To find the biaxial strain in the (001) plane at which Ti2N (I4_1/amd) had a volume per atom of 12.94 Å³, within 0.03 Å³, a series of r2SCAN calculations was run in the unnamed code. Runs could be performed only at -1, 0, +1 and +2 %.

Starting at 0 %, the first result was 12.58 Å³. Because stretching a crystal usually gives it more volume, and the value obtained so far was too low, the appropriate next setting was +1 %. It gave 12.75 Å³. A linear estimate from the last two runs put the target at about +2.1 %, so the next run was made at the nearest available setting, +2 %. It gave 12.93 Å³. This was within the tolerance, and the search ended there.